The question is which biaxial strain in the (001) plane gives LiH3CO3 (Pna2_1) a maximum zone-centre phonon frequency without LO shift of 3387.42 cm⁻¹, within 0.60 cm⁻¹. It was answered by calculations with PBE+D3(BJ) in the unnamed plane-wave code. Calculations are available only at the following settings: -1.5, -1, -0.5 and 0 %.

The search begins at -1.5 %, which gives 3395.87 cm⁻¹. The first run sat at one end of the available settings and its value came out too high. That leaves only the settings on one side, so the next run uses -1 %, which gives 3391.32 cm⁻¹. A straight line through the last two runs reaches the target at about -0.57 %. The nearest available setting is -0.5 %, which gives 3387.13 cm⁻¹. The run at -0.5 % gives 3387.13 cm⁻¹, which lies within tolerance of the target, so the search stops after three runs.